### Searching crystals of space group Pm that contain phosphorus for a target bulk modulus

This entry looks for a bulk modulus of 78.35 GPa, to within 1.00 GPa, among 9 crystals of space group Pm that contain phosphorus, calculating one candidate at a time with PBEsol in the unnamed code. Known mean nearest-neighbour distances of the candidates, taken from earlier calculations:

| candidate | mean nearest-neighbour distance (Å) |
|---|---|
| GaIn3P4 | 2.4516 |
| In6Sb3As2P | 2.6564 |
| AlGaAsP | 2.3838 |
| Ga6Sb3As2P | 2.4721 |
| Al4Ga2Sb3AsP2 | 2.4740 |
| Al2AsP | 2.3956 |
| Al6Sb3As2P | 2.4853 |
| AlGa2BP4 | 2.1687 |
| Al3GaP4 | 2.3622 |

For crystals of space group Pm that contain phosphorus, past results show a larger mean nearest-neighbour distance usually together with a lower bulk modulus. Candidates are picked accordingly.

Starting with Ga6Sb3As2P, the result is 60.17 GPa.

With the value too low, Al3GaP4 comes next for its smaller mean nearest-neighbour distance of 2.3622 Å, and it gives 86.41 GPa.

The two most recent results, joined by a straight line, point to a mean nearest-neighbour distance of roughly 2.3960 Å. Al2AsP, with 2.3956 Å, is the nearest remaining candidate, and its calculation gave 79.27 GPa.

That matches the target within tolerance, and the search ends with this crystal.